## Share of Si replaced by Ge as a control on the longitudinal speed of sound of SiC (zinc blende)

Using PBEsol in VASP, we searched for the share of Si replaced by Ge giving a longitudinal speed of sound of 8.71 km/s for SiC (zinc blende), to within 0.20 km/s. The available runs covered 0, 25, 50, 75 and 100 % and no other settings.

The first run, at 100 %, gave 8.11 km/s. Because the first run, at an extreme setting, already gave a value that was too low, the search could only move in one direction. 50 % came next and gave 9.56 km/s. A linear estimate from the last two runs put the target near 79 %, so we ran at 75 %, the closest setting available. It gave 8.76 km/s. This was within the tolerance, and the search ended after three runs.